Among 14 crystals that contain selenium, I looked for one with a band gap of 0.53 eV, within 0.04 eV, calculating the band gap with WC in GPAW for one candidate at a time. The structures were not relaxed in these calculations but had been relaxed with HSE06 before.

The table below lists the mean atomic mass of each candidate, which was known beforehand:

| candidate | structure | mean atomic mass (u) |
|---|---|---|
| Pb8TeSe3S4 | Pm | 134.4 |
| Cd6SeS5 | P-62m | 76.1 |
| Mg2ZnCdSe4 | I-42m | 67.8 |
| SnPbSe2 | R3m | 121.0 |
| Ga2Ag2TeSe3 | C2 | 90.0 |
| Pb4TeSeS2 | P2/m | 137.4 |
| SnPbTeSe | Pc | 133.1 |
| SnPbTeSe | Pm | 133.1 |
| Al2Ag2TeSe3 | C2 | 79.3 |
| ZrSiSe4 | I4_1/amd | 72.5 |
| CdSe | zinc blende | 95.7 |
| Ga2Te2Se | Cc | 94.7 |
| Al2CuAuSe4 | I-4 | 78.8 |
| Ga2TeSe2 | P1 | 85.0 |

To choose the next candidate, I relied on earlier results for crystals that contain selenium: those with a higher mean atomic mass mostly show a smaller band gap. Starting with SnPbTeSe (Pc), I obtained a band gap of 0.44 eV. As the value was too low, I moved to SnPbSe2, whose mean atomic mass of 121.0 u is lower. It gave 0.55 eV. This is the crystal I was looking for, so the search ends here.